The task is to find the share of Si replaced by C at which SiO2 (P3_121) has a mean nearest-neighbour distance of 1.398 Å. A deviation of 0.004 Å is allowed. Each run is a calculation with MACE-MPA-0+D3(BJ), done in MACE. A calculation is possible at 0, 33.3, 66.7 and 100 %, but at no other setting.

The first run is at 0 %. It gives 1.624 Å. Since the first run sits at the end of the range and gives a value that is too high, only one direction is open. We try 66.7 %. This gives 1.405 Å.

The last step went the right way, but not far enough. So the next run is at 100 %, further on. It gives 1.396 Å. The result lies within the tolerance. We are done after three runs.